Target: formation energy = −1.94 eV/atom ± 0.10 eV/atom. Candidates: 12 crystals of four elements. Method: SevenNet-0 in SevenNet, one candidate per run. Known mean nearest-neighbour distance of the candidates (earlier calculations):

```
candidate	mean nearest-neighbour distance (Å)
Sr3ZrHf2O9 (P-3m1)	2.25
TiSiPb2O6 (P4/mmm)	2.03
TaNbAg2O6 (R-3)	2.10
La2AlBiO6 (C2/m)	2.09
Ba2YNbO6 (Fm-3m)	2.25
Al2CoCuRu2 (P4/mmm)	2.55
Hf2TiGeO8 (P2/m)	1.98
Ca6SeSO4 (P-3m1)	2.55
HfTi2PbO6 (R32)	2.04
MgCd2Cu3P4 (P-42m)	2.45
Sc2Nb2AgAu (Cm)	2.93
CsRb2Sn3Br9 (P-3m1)	3.17
```

Rule from earlier results, limited to crystals of four elements: a larger mean nearest-neighbour distance mostly goes with a higher formation energy. This rule guides the choice.

1. CsRb2Sn3Br9 is calculated first. Its formation energy is −1.32 eV/atom.
2. Since the value lies above the target, Sc2Nb2AgAu is chosen for its smaller mean nearest-neighbour distance of 2.93 Å. It yields −0.21 eV/atom.
3. The result for Sc2Nb2AgAu runs counter to the expected trend and moves away from the target, which shows that more than the mean nearest-neighbour distance is involved. Further candidates are calculated. Since the value lies above the target, MgCd2Cu3P4 is chosen for its smaller mean nearest-neighbour distance of 2.45 Å. It yields −0.06 eV/atom.
4. Contrary to the guide, MgCd2Cu3P4 moves the result away from the target. The mean nearest-neighbour distance is therefore not the only factor, and the search goes on. Since the value lies above the target, Hf2TiGeO8 is chosen for its smaller mean nearest-neighbour distance of 1.98 Å. It yields −2.93 eV/atom.
5. A linear estimate gives about 2.14 Å for the mean nearest-neighbour distance required. Among the candidates not yet calculated, TaNbAg2O6 is closest at 2.10 Å. Its result is −1.91 eV/atom.

With this result the crystal matches the target of −1.94 eV/atom within the tolerance, and the search stops.